Finding the biaxial strain in the (001) plane at which Mg3Zn2Cd3O8 (Pmm2) reaches a set in-plane stress

The task is to find the biaxial strain in the (001) plane at which Mg3Zn2Cd3O8 (Pmm2) has an in-plane stress of 4.944 GPa, to within 0.600 GPa. I use PBE in VASP for the runs. Runs are possible at -3, -1.5, +1.5 and +3 %, and at no settings outside this list.

At +1.5 %, the first calculation yields 3.479 GPa.

At this point the result was too low. It is known that more stretching needs more tensile stress, so the next run used +3 % and gave 6.685 GPa.

Between the neighbouring settings +1.5 % and +3 % the result passes 4.944 GPa, but it lands within the tolerance at neither. The nearest result is 3.479 GPa, at +1.5 %. A straight-line estimate places the target at about +2.2 %.